At which biaxial strain in its plane does the effective hole mass of Sn4TeSe3 (single layer) reach 0.249 mₑ, within 0.005 mₑ? Calculations with r2SCAN in VASP 6.6.1 are used to find out. Runs can be done only at 0, +0.75, +1.5 and +2.25 %, and at no other settings.

First up is 0 %, giving 0.222 mₑ.

Run one used an extreme setting, and its value was too low. That leaves settings on one side only, and +0.75 % comes next, giving 0.248 mₑ. This result is within tolerance, and the search is done.